# Finding the share of Ni replaced by Au that gives MnNiGe (P6_3/mmc) the wanted lattice parameter c

For MnNiGe (P6_3/mmc), the lattice parameter c should come to 5.8363 Å, within 0.0300 Å, and the task is to find the share of Ni replaced by Au that does this. Calculations are made with PBE in GPAW 26.7.0. The calculations can be set up at 0, 8.33, 16.67 and 25 %, and at no other settings.

The run at 16.67 % comes out at 5.3625 Å.

That is lower than wanted. A second run at 0 %, to find the direction, gives 5.2606 Å.

The value moved away from the target, so I try 25 % in the opposite direction and get 5.8278 Å.

This lies within the tolerance of the target, so the search ends here.